# Which of the crystals that contain germanium has the wanted minimum direct gap

The search covers 11 crystals that contain germanium. The goal is a minimum direct gap of 0.5 eV, within 0.1 eV. Each candidate is calculated in turn with LDA in GPAW. The crystal structures used here were relaxed beforehand with PBE. The candidates and their known mean atomic mass are as follows:

```
candidate,mean atomic mass (u)
HfTiGe2O6 (P4/mmm),46.8
ZrSiGeN4 (Pm),35.4
SiGe (Amm2),50.4
GeTeO4 (Cmmm),44.0
Ge2TeSe (R-3m),88.0
SiGe2PbO8 (P3),42.4
GeSn3O8 (Cmmm),46.4
GeS2 (I-42d),45.6
HfGe3F10 (Pmmm),41.9
HfSiGe2O6 (P4/mmm),44.8
Si2GeSn3O12 (P2),37.6
```

Among crystals that contain germanium, those with a higher mean atomic mass mostly have a smaller minimum direct gap. Earlier results show this. The search uses it.

1. The search starts with ZrSiGeN4. The result is 1.8 eV.
2. Since this exceeds the target, the search moves to a higher mean atomic mass. SiGe has 50.4 u and gives 0.4 eV.

Its value meets the target of 0.5 eV. This is the crystal that was looked for.